# Matching a desired band gap across crystals that contain silicon

We seek, among 10 crystals that contain silicon, a crystal whose band gap equals 4.9 eV to within 0.2 eV, calculating the band gap of each candidate in turn with VASP using HSE06. Before these calculations, all structures were relaxed using PBEsol. The following table records the mean atomic mass, already known for every candidate.

| candidate | mean atomic mass (u) |
|---|---|
| Zr2HfSi2PbO12 (C2) | 45.3 |
| SiGeSn2O8 (I-4) | 38.8 |
| HfSi4GeO12 (C2) | 30.9 |
| Si5Ge6Pb (C2) | 65.3 |
| Ti3SiSe8 (C2/m) | 67.0 |
| SiSn3O8 (R-3) | 42.7 |
| In2Si2O7 (C2/m) | 36.2 |
| HfSiO4 (P-4m2) | 45.1 |
| HfSiGeSnO8 (P2) | 43.8 |
| SnSiO4 (Pmn2_1) | 35.1 |

The choice of candidates was guided by earlier results for crystals that contain silicon, in which a higher mean atomic mass is mostly accompanied by a smaller band gap.

The first candidate is SiSn3O8, whose band gap comes out as 3.0 eV. As the result falls short of the target, the search turns to a crystal with a lower mean atomic mass, namely HfSi4GeO12 (30.9 u), and obtains 6.5 eV. Joining the last two results by a straight line suggests a mean atomic mass near 36.3 u. The nearest remaining candidate is In2Si2O7, with 36.2 u, for which the result is 4.8 eV. As this result meets the target within the tolerance, this crystal is the one being looked for, and the search was complete after three runs.